This section searches for the biaxial strain in the (010) plane that gives Ni2Pt2SiGe3 (Pm) a density of 10.82 g/cm³, within 0.02 g/cm³, using r2SCAN in the unnamed code. Only the settings -1.5, 0, +1.5 and +3 % can be used for runs.

We start at 0 % and obtain 10.67 g/cm³.

The next run uses -1.5 %. It was chosen because the value so far is too low and because stretching a crystal usually lowers its density. The result is 10.81 g/cm³.

That is close enough to 10.82 g/cm³ to fall within the tolerance, and the search stops after two runs.